Target: a density of 4.026 g/cm³ for TiSnS4 (Imma), to within 0.020 g/cm³, by varying the pressure. Calculations were done with PBEsol in GPAW. Only 0, 1, 2, 3 and 4 GPa can be used as settings for the runs.

At 0 GPa the result is 3.858 g/cm³.
Because pressure raises the density, a result that is too low calls for a move towards 2 GPa. That run gives 4.027 g/cm³.
Close enough to 4.026 g/cm³, so the search is complete.
An interpolation puts exactly 4.026 g/cm³ at about 1.99 GPa.